The density of In2Ge2O7 (Fd-3m) depends on the share of Ge replaced by Si. Which share of Ge replaced by Si gives 6.56 g/cm³, within 0.03 g/cm³? PBE calculations in the unnamed code are used to find out. Runs are available only at 0, 25, 50, 75 and 100 %.

The search starts at 50 %. The result is 6.42 g/cm³. That is too low. One run does not show which way to go. A second run is made at 75 %. It gives 6.25 g/cm³. A straight line through the two latest runs meets the target at about 29 %. At 25 %, the nearest setting, the run gives 6.58 g/cm³. This meets the target of 6.56 g/cm³. No further runs.

For reference, the table repeats all runs in the order they were carried out.

| share replaced (%) | density (g/cm³) |
|---|---|
| 50 | 6.42 |
| 75 | 6.25 |
| 25 | 6.58 |